## Finding the biaxial strain in the (001) plane at which Al3Ag (P4/mmm) reaches a given mean nearest-neighbour distance

A value of the biaxial strain in the (001) plane is looked for at which the mean nearest-neighbour distance of Al3Ag (P4/mmm) lies within 0.003 Å of 2.843 Å. The calculations are done in LAMMPS with EAM. The choice of settings is limited, since a run can be set up only at -3, -2, -1 and 0 %.

The search is started at −1 %, where 2.837 Å is obtained.

So far the result is too low. It is known that stretching a crystal usually moves its atoms apart. Accordingly, 0 % is tried next, and 2.853 Å is obtained.

Settings −1 % and 0 % are neighbours, and their results enclose the target, 2.843 Å. Neither of them is close enough, so the search ends without a match. The best result, 2.837 Å, is given by −1 %. By linear interpolation, the target would be reached at about −0.6 %.